Searching crystals of space group I-42m for a wanted band gap

Of 9 crystals of space group I-42m, I want the one whose band gap is 1.8 eV, within 0.1 eV. Calculations with HSE06 in VASP 6.6.1 are done for one candidate at a time.

For all candidates the mean atomic mass is known in advance:

```
candidate   mean atomic mass (u)
Mg2InAgSe4                    73
GaAgHg2Te4                   136
Li2CdSnS4                     47
MgZn2CdS4                     49
GaAgHg2S4                     88
GaAgHg2Se4                   112
AlCd2AgSe4                    84
GaCd2AgSe4                    90
CdAg2SnTe4                   120
```

The choice is guided by earlier results for crystals of space group I-42m. In these, crystals with a higher mean atomic mass mostly have a smaller band gap. First candidate: GaAgHg2Te4, with a band gap of 0.6 eV. That is too low, so the next candidate should have a lower mean atomic mass: GaAgHg2Se4, with 112 u. It gives 0.6 eV. The result is below the target. I turn to a crystal with a lower mean atomic mass, Mg2InAgSe4 (73 u), which gives 2.2 eV. The last two results, on a straight line, call for a mean atomic mass near 83 u. AlCd2AgSe4 comes closest with 84 u and gives 1.9 eV. So this is the crystal that fits the target of 1.8 eV. The search ends after four runs.